# Search of crystals that contain vanadium for a set value of density of states near the Fermi level

Calculations with PBEsol in VASP are used to find, among 8 crystals that contain vanadium, one whose density of states near the Fermi level is 0.31 states/eV per atom within 0.01 states/eV per atom. Candidates are taken one at a time.

Previous calculations give the mean nearest-neighbour distance for each of the candidates. These values are set out in the table that follows.

| candidate | structure | mean nearest-neighbour distance (Å) |
|---|---|---|
| TaVC | P-3m1 | 2.099 |
| TaNbVN3 | P-6 | 2.043 |
| TiV2MoN4 | P3m1 | 2.076 |
| Ti2VMo2N5 | I4mm | 2.077 |
| V2Co3Cu3 | C2/m | 2.414 |
| TaNbV4 | F-43m | 2.639 |
| Ti2VMn4W | R-3m | 2.493 |
| Hf3V2N5 | R-3m | 2.151 |

Among crystals that contain vanadium, a larger mean nearest-neighbour distance has mostly gone with a higher density of states near the Fermi level in earlier results, and the choice of candidates is guided by this.

First, TaNbV4 is calculated, giving a density of states near the Fermi level of 1.51 states/eV per atom. Too high, so the search moves to a smaller mean nearest-neighbour distance. TaNbVN3, at 2.043 Å, yields 0.25 states/eV per atom. On a straight line through the two latest results, the target corresponds to a mean nearest-neighbour distance of about 2.071 Å. Among the remaining candidates TiV2MoN4 is nearest, with 2.076 Å. Its value is 0.51 states/eV per atom. The search ends here without a result. By the rule applied and the data gathered, the mean nearest-neighbour distance of the wanted crystal ought to lie between 2.043 Å and 2.076 Å. No remaining candidate has a value in this window. The closest approach was 0.25 states/eV per atom, for TaNbVN3.